## Setting the pressure to reach a target lattice parameter c in Si5Ge (Imm2)

We sought the pressure at which the lattice parameter c of Si5Ge (Imm2) reaches 5.5053 Å, within 0.0070 Å. The lattice parameter c was calculated with PET-OMat-S in UPET. Only 0, 2, 4, 6 and 8 GPa are available as settings for the runs.

The run at 8 GPa gives 5.3537 Å. The current result is too low. Because pressure usually shortens the lattice parameters, the search moved to 6 GPa, which gave 5.3863 Å. A straight line through the last two runs points to about -1.3 GPa. The run at 0 GPa, the nearest setting, gives 5.5031 Å. This lies within the tolerance, which ends the search after three runs.